We want to find which of 9 films that contain oxygen has an electron affinity of 3.47 eV, within 0.10 eV. We calculate the electron affinity for one candidate at a time with AM05 in SIESTA. Before these calculations, we relax the crystal structures with r2SCAN.

From earlier calculations, I already know the band gap of every candidate:

| candidate | crystal structure | film | band gap (eV) |
|---|---|---|---|
| TiGeO4(001) | P2_1/c | 4.9 Å | 2.3 |
| LiBO2(010) | P2_1/c | 8.7 Å | 5.7 |
| Ba2YNbO6(110) | Fm-3m | 8.9 Å | 2.4 |
| Zn3SO2(110) | Cmc2_1 | 15.3 Å | 1.8 |
| GeSnO4(100) | I-4m2 | 5.8 Å | 1.2 |
| Y2Si2O7(010) | P2_1/c | 10.8 Å | 4.4 |
| WO3(11-20) | P6/mmm | 8.7 Å | 0.6 |
| LiNbO3(11-20) | R3c | 5.1 Å | 3.5 |
| SiGeO4(001) | P2_1/c | 7.0 Å | 2.9 |

For films that contain oxygen, earlier results link a larger band gap to a smaller electron affinity in most cases, and this guides the choice.

The first candidate is WO3(11-20), and its electron affinity is 6.15 eV. Since the last value is too high, the next candidate is LiNbO3(11-20), with a larger band gap of 3.5 eV. We obtain 2.59 eV. The last two results suggest, by a straight line, a band gap of about 2.8 eV for the target. Among the candidates left, SiGeO4(001) (2.9 eV) is nearest, and its result is 3.96 eV. The search toward the target of 3.47 eV ends without a match. Based on the results and the rule I follow, the band gap should lie between 2.9 eV and 3.5 eV, but none of the candidates I have not yet tried falls there. The closest value belongs to SiGeO4(001): 3.96 eV.